The question for this part of the work was at what biaxial strain in the (11-20) plane the strain normal to the plane of Mg2TeS (P3m1) comes to -1.374 %, within 0.200 %. We answered it with PBEsol calculations in VASP. Our runs are restricted to -2, -1, +1 and +2 %, which means any answer must come from among these points.

At +1 %, the first calculation returned -0.995 %.

Since a crystal that is stretched in a plane usually gets thinner across it, and the value found so far was too high, the search shifted to +2 %, where the result was -1.898 %.

The search ended without a setting that meets the tolerance. The target of -1.374 % lies between the results for the neighbouring settings +1 % and +2 %, but neither comes close enough, and the nearer of the two is +1 % with -0.995 %. A straight line between the two results reaches the target at about +1.4 %.